Out of 12 crystals that contain yttrium, we want the one with a minimum direct gap of 3.040 eV, within 0.100 eV. Candidates are calculated in turn with LDA, using GPAW.

We already have the mean nearest-neighbour distance for all candidates from earlier calculations. Here they are.

| candidate | structure | mean nearest-neighbour distance (Å) |
|---|---|---|
| LuYMgO4 | I4mm | 1.9865 |
| YGaSe3 | P3m1 | 2.5278 |
| YScO3 | P6_3/mmc | 2.0702 |
| YScAl2O6 | I-42m | 1.9204 |
| Y2O3 | P-3m1 | 2.2325 |
| YBiTe3 | R3m | 2.9991 |
| Y5GaN6 | P-6m2 | 2.2278 |
| YAgS2 | R-3m | 2.7031 |
| LaYO3 | P3m1 | 2.2835 |
| YNbSiGeS8 | I-4m2 | 2.2413 |
| YTaO4 | I-4m2 | 1.9914 |
| Y6ScInN8 | C2/m | 2.3426 |

The choice follows a trend seen for crystals that contain yttrium. Earlier results show that a larger mean nearest-neighbour distance mostly comes with a smaller minimum direct gap.

The first candidate is Y5GaN6, and its minimum direct gap comes out as 1.052 eV. The result falls short, so we pick YScAl2O6, whose mean nearest-neighbour distance is smaller at 1.9204 Å. We get 2.977 eV. This is the crystal we were after, found after two runs.